The search covers 13 crystals of space group Cmmm and stops at one whose maximum zone-centre phonon frequency without LO shift is 238 cm⁻¹, within 30 cm⁻¹. Calculations use r2SCAN in the unnamed code, one candidate per run. The table below collects the mean nearest-neighbour distance of all candidates, as obtained in earlier calculations.

| candidate | mean nearest-neighbour distance (Å) |
|---|---|
| TaWSi4 | 2.647 |
| TiNbMo2 | 2.707 |
| TiSi2SnO8 | 1.826 |
| AlWO4 | 1.896 |
| Sc3AlN4 | 2.175 |
| TiMo | 2.660 |
| SiGeSn2O8 | 1.858 |
| TaW | 2.774 |
| Si3SnO8 | 1.803 |
| TiSi | 2.637 |
| MgZnO2 | 1.945 |
| NbWSi4 | 2.649 |
| GaIn3 | 3.061 |

Among crystals of space group Cmmm, a larger mean nearest-neighbour distance mostly goes with a lower maximum zone-centre phonon frequency without LO shift, according to earlier results. This guides the choice of candidates.

The search starts with Si3SnO8, which gives 923 cm⁻¹.

The result is too high, so the next candidate has a larger mean nearest-neighbour distance: TiNbMo2, with 2.707 Å. It gives 245 cm⁻¹.

That is within the tolerance, which ends the search with this crystal.